# Search for a target effective electron mass among crystals that contain phosphorus

Which of 8 crystals that contain phosphorus has an effective electron mass of 0.081 mₑ, within 0.020 mₑ? The effective electron mass is calculated for one candidate at a time with revTPSS in VASP 6.6.1. The crystal structures were relaxed beforehand with r2SCAN.

The minimum direct gap of each candidate, known from earlier calculations, is listed below.

| candidate | minimum direct gap (eV) |
|---|---|
| Lu2BeP2S (P-6m2) | 1.4 |
| AgPO3 (R-3) | 1.2 |
| Si2PN3 (P2_1) | 2.4 |
| AlIn2SbP2 (I-4m2) | 0.5 |
| Al7Sb2As2P3 (R3m) | 0.9 |
| In3AsP2 (Imm2) | 0.4 |
| Y2BeP2S (P-6m2) | 1.4 |
| Ge2PN3 (P2_1) | 1.6 |

Earlier results for crystals that contain phosphorus show that those with a larger minimum direct gap mostly have a larger effective electron mass, which guides the choice of candidates.

Ge2PN3 is taken first and gives 0.543 mₑ.

Too high, so the search turns to a smaller minimum direct gap, choosing In3AsP2 (0.4 eV), which gives 0.030 mₑ.

A straight line through the last two results puts the target at a minimum direct gap of about 0.5 eV. Of those left, AlIn2SbP2 comes nearest (0.5 eV) and gives 0.073 mₑ.

This meets the target of 0.081 mₑ within the tolerance, so the crystal is the one looked for.